### Selection among crystals of space group Cmcm by density

We sought, among 10 crystals of space group Cmcm, one with a density of 5.14 g/cm³, within 0.20 g/cm³. The density was calculated for one candidate at a time, using PBEsol in VASP 6.6.1. For every candidate, the mean atomic mass is available beforehand, as listed below.

| candidate | mean atomic mass (u) |
|---|---|
| TlCl | 120 |
| AlAg2 | 81 |
| PbSbClO2 | 79 |
| TeSe | 103 |
| ScB2P3 | 27 |
| NiC | 35 |
| NaMgVO4 | 23 |
| Fe2CoNi | 57 |
| SrCaTi2O6 | 32 |
| Ir2W | 189 |

In earlier results for crystals of space group Cmcm, those with a higher mean atomic mass were mostly found to have a higher density, and the candidates were selected accordingly.

For NaMgVO4, the first candidate, the calculated density is 3.24 g/cm³. The result falls short of the target. Moving to a higher mean atomic mass, we calculated SrCaTi2O6 (32 u) and obtained 4.63 g/cm³. With the value below the target, we turned to NiC, whose mean atomic mass is higher at 35 u, giving 7.38 g/cm³. With the results in hand and the search rule applied, the wanted crystal is expected to have a mean atomic mass between 32 u and 35 u. Among the candidates not yet tried, none lies in that range, and the search therefore ends here. The closest value was found for SrCaTi2O6, namely 4.63 g/cm³.